Looking among crystals that contain lead for one with a given band gap

The question is which of 11 crystals that contain lead has a band gap of 1.871 eV, within 0.080 eV. The band gap is calculated with PBEsol in FLEUR, one candidate at a time. Before these runs, all structures were relaxed with r2SCAN.

Already known for every crystal is the mean atomic mass, given in the table below.

```
candidate,structure,mean atomic mass (u)
Hg2Pb3Te5,C2/m,166
CaLiPb,P-6m2,85
HgPb3S4,P-43m,119
SrTi2PbO6,P4/mmm,49
Ba2PbO4,I4/mmm,78
PbTiO3,R3m,61
Cs2SnPbCl6,Fm-3m,80
Sr2TiPbO6,P4/mmm,53
HgPb2S3,Immm,119
BaPb3,R-3m,190
Ge4PbTe2Se3,R3m,99
```

For crystals that contain lead, earlier results suggest that a higher mean atomic mass usually comes with a smaller band gap, so the choice follows that trend.

Starting with Ge4PbTe2Se3, the result is 0.363 eV. That is too low, so a crystal with a lower mean atomic mass comes next: SrTi2PbO6, whose mean atomic mass is 49 u. It gives 1.882 eV. With 1.882 eV, SrTi2PbO6 is within range of 1.871 eV. In total it took two runs.